Which of the films with (010) faces comes closest to a target surface energy?

Which of 16 films with (010) faces has a surface energy of 3.153 J/m², within 0.100 J/m²? The surface energy is calculated with PET-OMAD-S+D3(BJ) in UPET, one candidate at a time. Before the search, we gather the mean nearest-neighbour distance of each candidate from earlier calculations into a table.

| candidate | crystal structure | film | mean nearest-neighbour distance (Å) |
|---|---|---|---|
| HfO2(010) | P2_1/c | 10.3 Å | 2.02 |
| Al4SbAs3(010) | Cm | 8.3 Å | 2.45 |
| YIn2N3(010) | Immm | 9.6 Å | 2.30 |
| HfTiO4(010) | P2_12_12 | 5.1 Å | 1.85 |
| Cs2HfS3(010) | P2_1/m | 7.7 Å | 2.67 |
| ZnGeN2(010) | P2_1/c | 15.9 Å | 1.86 |
| ZnCdHgS3(010) | Imm2 | 7.9 Å | 2.37 |
| ZnCdSe2(010) | Cm | 10.3 Å | 2.45 |
| ZnCd3HgTe5(010) | Cm | 9.1 Å | 2.69 |
| Sc3InN4(010) | C2/m | 6.4 Å | 2.08 |
| GaIn2AsP2(010) | Imm2 | 8.2 Å | 2.46 |
| CdSb(010) | Pbca | 12.2 Å | 2.75 |
| YNbO4(010) | C2/c | 16.6 Å | 1.93 |
| Sb4Te3Se3(010) | C2/m | 4.1 Å | 2.63 |
| AlBN2(010) | Pmc2_1 | 5.0 Å | 1.64 |
| MgZnCd2S4(010) | Cm | 4.0 Å | 2.33 |

Since earlier results for films with (010) faces show the surface energy mostly falling as the mean nearest-neighbour distance rises, we choose candidates with this in mind.

For the first candidate, HfTiO4(010), we obtain a surface energy of 1.543 J/m². Too low. We therefore choose AlBN2(010), whose mean nearest-neighbour distance is smaller (1.64 Å), and find 3.118 J/m². This crystal meets the requirement, and we stop here after two runs.